The aim here is to find the pressure at which H3C8N2O2 (P2_1) has a lattice parameter c of 19.182 Å, to within 0.060 Å. The runs were done with rVV10 in Quantum ESPRESSO. Bear in mind that we can only look at 0, 1.5, 4.5 and 6 GPa, since those are the settings for which runs can be done here.

Starting from 0 GPa, the first result is 20.153 Å. The value so far is too high. Since pressure usually shortens the lattice parameters, the next setting to try is 4.5 GPa, which gives 19.168 Å. The search is finished: the result lies within the tolerance, reached in two runs. Interpolation between the runs gives about 4.44 GPa as the setting for exactly 19.182 Å.